# In-plane stress of SiGe5N8 (R-3m) as a function of biaxial strain in the (0001) plane

Calculations with PET-OMat-S+D3(BJ) in UPET 0.3.1 are used to find the biaxial strain in the (0001) plane that brings the in-plane stress of SiGe5N8 (R-3m) to 8.45 GPa within 2.00 GPa. Calculations are available only at the following settings: -3, -1.5, +1.5 and +3 %.

The first run, at -1.5 %, gives -10.37 GPa. With the result too low, the next setting is chosen on the side indicated by physics: more stretching needs more tensile stress. The run at +3 % returns 15.25 GPa.

Drawing a straight line through the two most recent results gives an estimate of about +1.8 %. At +1.5 %, the nearest setting available, the value is 8.17 GPa. This satisfies the tolerance, and the search is concluded.